Matching a desired transverse speed of sound within a set of crystals that contain niobium

In this example we ask which of 14 crystals that contain niobium has a transverse speed of sound of 3.799 km/s, within 0.080 km/s. The transverse speed of sound is calculated for one candidate at a time, using PET-MAD-S 1.6 in UPET.

The following table lists the known mean atomic mass of each crystal.

```
candidate	structure	mean atomic mass (u)
NbMoO4	Pmn2_1	42
Hf2NbC2N	I4mm	81
TaNb2N3	R32	68
TaNbN2	C2	75
Ta4NbP5	P-6m2	97
Nb2W2CN3	P3m1	76
HfNbW2Mo2	Imm2	138
TaNbPN	P1	80
TaNbAs2	Pc	106
NbSi3C4	R3m	28
NbPtMo2	P4_2/mmc	120
NbSiC2	Pm	36
HfNbN2	P6_3/mmc	75
NbWSi2Ge2	P4mm	80
```

Within crystals that contain niobium, earlier results show that the transverse speed of sound is mostly lower when the mean atomic mass is higher. This observation guides the choice that follows.

1. We begin with NbWSi2Ge2. Its transverse speed of sound comes out as 4.046 km/s.
2. The result exceeds the target. Following the rule of thumb, we move to a higher mean atomic mass and calculate Ta4NbP5, whose mean atomic mass is 97 u. The result is 3.301 km/s.
3. If we draw a straight line through the last two results, we expect the target near a mean atomic mass of 86 u. The closest remaining crystal is Hf2NbC2N (81 u), which yields 3.787 km/s.

Since the value lies within the tolerance, this is the crystal we set out to find. In total the search required three runs.